## Finding a crystal with a wanted electron affinity among films that contain carbon

This search goes through 11 films that contain carbon to find one with an electron affinity of 2.48 eV, within 0.08 eV. The electron affinity is calculated with PBEsol in SIESTA 5.4.2, one candidate at a time. One detail to keep in mind is that the crystal structures were relaxed with PBE before these calculations were made. Earlier calculations give the band gap of each candidate, listed in the table below.

<table>
<tr><th>candidate</th><th>crystal structure</th><th>film</th><th>band gap (eV)</th></tr>
<tr><td>SnGeSiC(11-20)</td><td>R3m</td><td>7.5 Å</td><td>0.17</td></tr>
<tr><td>ZrSiC2(11-20)</td><td>R3m</td><td>6.6 Å</td><td>0.68</td></tr>
<tr><td>TiC(110)</td><td>zinc blende</td><td>6.7 Å</td><td>0.33</td></tr>
<tr><td>Al4C3(10-11)</td><td>R-3m</td><td>5.8 Å</td><td>1.66</td></tr>
<tr><td>SiC(10-10)</td><td>P6_3mc</td><td>10.7 Å, H-capped</td><td>2.46</td></tr>
<tr><td>Si2C(100)</td><td>Imm2</td><td>9.7 Å</td><td>0.47</td></tr>
<tr><td>Si2Ge2SnC(100)</td><td>Imm2</td><td>3.8 Å</td><td>0.81</td></tr>
<tr><td>Si2GeSnC2(010)</td><td>Cm</td><td>7.0 Å</td><td>0.22</td></tr>
<tr><td>LiBC(11-20)</td><td>P6_3/mmc</td><td>8.2 Å</td><td>1.16</td></tr>
<tr><td>Si5C(11-20)</td><td>P3m1</td><td>3.6 Å</td><td>0.60</td></tr>
<tr><td>Ge3C(11-20)</td><td>P6_3mc</td><td>9.1 Å</td><td>0.18</td></tr>
</table>

For films that contain carbon, earlier results show a common pattern: when the band gap is larger, the electron affinity is mostly smaller. Let's use that to pick candidates.

1. The first candidate is ZrSiC2(11-20), and its electron affinity comes out as 2.64 eV.
2. That is too high, so next is a crystal with a larger band gap: Si2Ge2SnC(100), at 0.81 eV. It gives 4.05 eV.
3. Contrary to expectation, Si2Ge2SnC(100) moved the result away from the target. The band gap alone does not decide the outcome, and the search goes on. Because the result is too high, we choose SiC(10-10), whose band gap of 2.46 eV is larger. Its result is 2.52 eV.

Here we have found the crystal we wanted, after three runs.